# Screening crystals of space group Pm-3m by linear thermal expansion coefficient at 300 K

We search 15 crystals of space group Pm-3m for one with a linear thermal expansion coefficient at 300 K of 20.65 ×10⁻⁶/K within 0.60 ×10⁻⁶/K, calculating the linear thermal expansion coefficient at 300 K with PET-OMAD-S in UPET for one candidate at a time. For each candidate, the Debye temperature is known from earlier calculations and appears in the table below.

```
candidate  elastic Debye temperature (K)
Lu3TiH8                            440.0
HfTi3C4                            672.5
YPb3S4                             197.4
Zr3InN4                            562.1
ZrIn3N4                            478.7
Sr3CaO4                            469.9
Y4AsP3                             382.1
Zr3TaC4                            617.8
Ni3IrSi8                           430.3
ZrTi3N4                            759.6
CaB6                               837.2
ScAl3N4                           1083.4
KNa3Br4                            201.3
Ba4Te3Se                           173.7
Ba3PbF8                            229.0
```

In earlier results for crystals of space group Pm-3m, the linear thermal expansion coefficient at 300 K is mostly smaller where the Debye temperature is higher. This guides which candidate we examine next. We start with KNa3Br4, whose linear thermal expansion coefficient at 300 K comes out at 44.14 ×10⁻⁶/K. This is too high, so we turn to a crystal with a higher Debye temperature: CaB6, with 837.2 K, gives 6.02 ×10⁻⁶/K. A linear estimate from the last two points suggests a Debye temperature near 593.1 K. The closest remaining candidate is Zr3TaC4, at 617.8 K, giving 6.52 ×10⁻⁶/K. Being below the target, this points to a crystal with a lower Debye temperature, and Ba3PbF8, at 229.0 K, yields 20.70 ×10⁻⁶/K. This crystal is the one sought, and the search ends.